At what pressure does the density of SiC (P3m1) reach 3.251 g/cm³, to within 0.006 g/cm³? We answer this with calculations using PET-MAD-S 1.6 in UPET. The choice is restricted to 0, 2.5, 5 and 7.5 GPa, since these are the only settings at which a run can be made.

Starting at 0 GPa, we find 3.215 g/cm³. So far the value is too low. Physics gives a clear hint here: pressure raises the density. Following that hint, we move to 5 GPa and obtain 3.291 g/cm³.

Drawing a straight line through the last two results, we expect the target at roughly 2.4 GPa. We run at 2.5 GPa, the closest available setting, and obtain 3.254 g/cm³. That is close enough to the target of 3.251 g/cm³, so we stop.

The following table summarizes each run described so far, keeping the order in which they were made.

| pressure (GPa) | density (g/cm³) |
|---|---|
| 0 | 3.215 |
| 5 | 3.291 |
| 2.5 | 3.254 |